## Screening crystals that contain strontium for a target bulk modulus

We search 14 crystals that contain strontium for one with a bulk modulus of 52.44 GPa (to within 6.00 GPa), calculating candidates one by one with r2SCAN in the unnamed code. For each candidate, the volume per atom is already known from earlier calculations:

| candidate | structure | volume per atom (Å³) |
|---|---|---|
| SrTiO3 | I4/mcm | 11.9 |
| Sr2ZnAsP | Cmc2_1 | 26.3 |
| BaSrHfTiO6 | Pmmm | 13.3 |
| Sr2FeRuO6 | Fm-3m | 12.1 |
| SrMnF6 | Fm-3m | 18.6 |
| BaSrHfTiO6 | Pmm2 | 13.4 |
| Sr2HfGeO6 | Fm-3m | 12.3 |
| SrSi2Sn2 | P-3m1 | 27.0 |
| SrCaO2 | P4/mmm | 15.6 |
| Sr2MgBiO6 | Fm-3m | 13.6 |
| SrCuGe3 | Fmm2 | 20.0 |
| BaSrLi2Bi2 | P-3m1 | 31.5 |
| Sr2Ti2O5 | P4/mmm | 13.0 |
| BaSrHf2O6 | Cmmm | 14.2 |

We are guided by a trend from earlier results for crystals that contain strontium: a larger volume per atom mostly comes with a lower bulk modulus.

Starting with BaSrHfTiO6 (Pmm2), we obtain a bulk modulus of 155.40 GPa.

To bring the value down, the search moves to a larger volume per atom and takes Sr2ZnAsP (26.3 Å³), which gives 49.09 GPa.

This crystal is the one we were looking for, and the search ends here after two runs.